For SrBiIO2 (Cmcm), we vary the strain along [100] under uniaxial stress until the effective hole mass matches 1.65 mₑ within 0.01 mₑ. All runs use PBEsol in the unnamed plane-wave code. The available settings are limited to -1.5, -1, -0.5 and 0 %.

We start at 0 % and obtain 1.71 mₑ.

Because the first run already sits at the end of the available range and its result is too high, the search continues on the one remaining side with -0.5 %, which yields 1.65 mₑ. This lies within the tolerance of the target, and the search ends here.